The goal is the share of Ge replaced by Si that brings the density of Ni2PdPtGe4 (Pm) to 9.915 g/cm³, with a tolerance of 0.080 g/cm³. The runs use PBEsol in VASP 6.6.1. Our setup supports runs at 0, 25, 50, 75 and 100 % only.

Starting at 75 %, the calculation gives 8.771 g/cm³. The value lies below the target. A single run gives no direction, so we try 100 % next and obtain 8.279 g/cm³.

A straight line through the last two runs reaches the target at about 17 %. The nearest available setting is 25 %, which gives 9.672 g/cm³. The result moves toward the target but falls short, so we continue to 0 % and obtain 10.086 g/cm³. The search ends without a match. 0 % and 25 % are adjacent settings whose results enclose the target of 9.915 g/cm³, but neither lies within the tolerance. The best result comes from 0 %, which gives 10.086 g/cm³. Interpolating linearly, the target corresponds to about 10 %.